We want to know at which share of Ge replaced by Sn the Debye temperature of CaGaGeH (P3m1) reaches 319.2 K, within 4.0 K. We answer this with PBEsol calculations in VASP. Runs are available at 0, 33.3, 66.7 and 100 % and at no other settings.

At 33.3 %, the starting point, the calculation yields 365.8 K.

The result is too high, but a single run says nothing about which way to go. A second run at 100 % gives 319.3 K. The target is reached at 100 %, where the result is 319.3 K. In total the search needed two runs.